## Finding the strain along [001] under uniaxial stress that gives FeSe2 (Pnnm) a target transverse strain

At which strain along [001] under uniaxial stress does the transverse strain of FeSe2 (Pnnm) reach -0.260 %, within 0.050 %? Calculations with LDA in GPAW answer this. Calculations are available only at the following settings: -2, -1, +1 and +2 %.

A first calculation at +2 % yields -0.467 %.
The value so far is too low. Since a crystal that is stretched in one direction usually shrinks across it, the next run moves to -1 %, which gives 0.253 %.
Drawing a straight line through the last two results puts the target near +1.1 %. At the nearest setting, +1 %, the result is -0.238 %.
With this value inside the tolerance, no further runs are needed.